Using UPET with PET-OMat-S+D3(BJ), we searched for the share of In replaced by Al that brought the volume per atom of In4Sb2AsP (Pm) to 27.72 Å³, within a tolerance of 0.30 Å³. Only the settings 0, 37.5, 62.5, 87.5 and 100 % were available for the calculations.

The starting point was 62.5 %, with a result of 27.00 Å³.

The result fell short of the target. Since one run could not indicate the direction, a further run followed at 37.5 %, which gave 28.45 Å³.

No setting satisfied the tolerance. The target of 27.72 Å³ fell between the results for 37.5 % and 62.5 %, which are neighbours among the available settings. 62.5 % gave the nearest value, 27.00 Å³. A straight-line interpolation between the two results reached the target at about 50 %.